Using SIESTA and PBE+U, we sought the biaxial strain in the (001) plane at which the volume per atom of NbCrF6 (I4/mmm) comes to 18.82 Å³, with a tolerance of 0.06 Å³. No setting other than 0, +1.5, +3 and +4.5 % can be run.

A first calculation at 0 % yields 17.97 Å³. +1.5 % is run next, because the value is too low and stretching a crystal usually gives it more volume. It gives 18.37 Å³.

From a straight line through the last two runs, the estimate is +3.2 %. The run at +3 %, nearest to it, gives 18.81 Å³. The target, 18.82 Å³, is met within tolerance, and the search ends.